The objective is a minimum direct gap of 1.629 eV for Zn5Te2S3 (C2), to within 0.008 eV, by adjusting the thickness of a film with (100) faces. Each run is an r2SCAN calculation in the unnamed code. The crystal structures used here had previously been relaxed with PBEsol. Calculations are available only at the following settings: 4.5, 8.9, 13.4 and 17.8 Å.

A first calculation at 8.9 Å yields 1.720 eV. With the value too high and only one run available, the correct direction is unknown. A run at 13.4 Å gives 1.626 eV. The result is close enough to the target, and the search stops after two runs.